Search across 12 crystals that contain indium. Target effective hole mass: 0.25 mₑ ± 0.02 mₑ. Each candidate is run with rev-vdW-DF2 in VASP 6.6.1. For each candidate, minimum direct gap is already known from earlier calculations:

```
candidate,minimum direct gap (eV)
Ga7InSe7S (P3m1),0.63
GaInS2 (P6_3mc),0.87
GaIn3S4 (P3m1),0.65
GaIn3S4 (Cm),0.67
AlIn2Se3 (P1),0.69
Ga3InSe3S (P3m1),0.46
InCl (I4/mmm),1.59
InB2N3 (P6_3/mcm),2.32
Ga3In5S8 (P3m1),0.78
In2BrCl (Amm2),1.40
In3Se2S (Cm),0.34
InBN2 (Pmmn),0.56
```

Among crystals that contain indium, earlier results link a larger minimum direct gap to a larger effective hole mass in most cases. The search uses this to pick the next candidate.

1. Ga3InSe3S is run first and gives 0.18 mₑ.
2. The result is below target, so GaIn3S4 (P3m1), with a larger minimum direct gap of 0.65 eV, is next. It gives 0.25 mₑ.

This crystal meets the target within tolerance. The search stops here.